The search covers 9 crystals of three elements, with the goal of a volume per atom of 11.004 Å³ within 0.500 Å³. One candidate at a time is calculated with PBE, run in VASP. The mean atomic mass is already known for each candidate and is listed in the following table.

```
candidate  structure  mean atomic mass (u)
La2ZnO4         Cmce                  58.2
Ti2As2O         Cmcm                  52.3
ZrTaSi2       Pmc2_1                  82.1
Sr3V7B2     P6_3/mmc                  53.4
TaV3O8          Cmmm                  38.5
ZrNb3N4        Pm-3m                  53.2
GaIn4Sb5        Imm2                 113.8
ZrTiGe2         Cmmm                  71.1
AlCoCu2        P-3m1                  53.3
```

Previous work on crystals of three elements indicates that a higher mean atomic mass usually accompanies a larger volume per atom. This relation helps decide which candidate to try next.

For Ti2As2O, the first candidate, the result is 23.408 Å³. To bring the value down toward the target, we move to a lower mean atomic mass with TaV3O8, whose mean atomic mass is 38.5 u. Its result is 10.565 Å³. TaV3O8 meets the target of 11.004 Å³ with 10.565 Å³, after two runs.